**Determination of the strain along [0001] under uniaxial stress at which Al5GaN6 (P31m) attains a specified minimum optical phonon frequency**

For Al5GaN6 (P31m), the strain along [0001] under uniaxial stress is to be found at which the minimum optical phonon frequency equals 207.3 cm⁻¹ within 0.4 cm⁻¹. Runs are made with PBEsol in VASP 6.6.1. No settings other than -4.5, -3, -1.5 and 0 % are available for runs.

At 0 %, a value of 202.2 cm⁻¹ is obtained. The first run was made at an extreme of the available settings, and the value obtained was too low. Only the settings on one side therefore remain, and -1.5 % is taken next. It gives 204.5 cm⁻¹. From a straight line through the two latest points, the target is expected at about -3.3 %. A run at -3 %, the nearest possible setting, gives 207.4 cm⁻¹. The tolerance is met, and no further runs are needed. In all, three runs were made.

A complete record of the runs, arranged in the order of execution, is given in the table below.

```
strain (%)  min. optical phonon at Γ (cm⁻¹)
0                                     202.2
-1.5                                  204.5
-3                                    207.4
```